Task: among 14 crystals of space group I-42d, find one with a basal-plane lattice thermal conductivity at 300 K of 17.20 W/(m K), within 1.00 W/(m K). Each candidate is calculated in turn with PET-OMAD-S in UPET.

The transverse speed of sound of every candidate is known from earlier calculations. Here they are.

| candidate | transverse speed of sound (km/s) |
|---|---|
| GeO2 | 2.362 |
| MgCdO2 | 2.464 |
| AgGaS2 | 2.062 |
| In2AsP | 2.345 |
| NaPN2 | 5.267 |
| ZnGeAs2 | 2.630 |
| SiS2 | 2.523 |
| InCuSe2 | 1.857 |
| SiSe2 | 1.923 |
| In2BiAs | 1.660 |
| GaAgTe2 | 1.703 |
| CdGeAs2 | 2.171 |
| GaAlP2 | 3.672 |
| SiO2 | 3.670 |

Earlier results for crystals of space group I-42d help here. In these, the basal-plane lattice thermal conductivity at 300 K is mostly higher when the transverse speed of sound is higher. GaAlP2 is calculated first. Its basal-plane lattice thermal conductivity at 300 K is 39.71 W/(m K). That is too high. So a crystal with a lower transverse speed of sound is next: GaAgTe2, with 1.703 km/s. It gives 2.16 W/(m K). Draw a straight line through the last two results. It meets the target at a transverse speed of sound of about 2.492 km/s. So we try MgCdO2, whose transverse speed of sound is 2.464 km/s. It gives 13.81 W/(m K). The last two results give a straight line. The target lies at a transverse speed of sound of about 2.685 km/s. Of the candidates left, ZnGeAs2 is closest (2.630 km/s). It gives 16.36 W/(m K). The result meets 17.20 W/(m K). This is the crystal we sought, found after four runs.